I want the biaxial strain in the (001) plane that brings the in-plane stress of Ti2SnPb3O9 (P4mm) to 1.10 GPa, within 0.20 GPa, and I find it through PBEsol calculations in VASP. The workflow only runs at a fixed set of settings, so I can choose among -1.5, -0.75, +0.75 and +1.5 % and no other values.

The first run, at −1.5 %, gives −0.65 GPa. So far the result has been too low. More stretching needs more tensile stress, which is why I chose +0.75 % for the next run. The result was 1.11 GPa. The search is complete after two runs, as the result falls within the tolerance.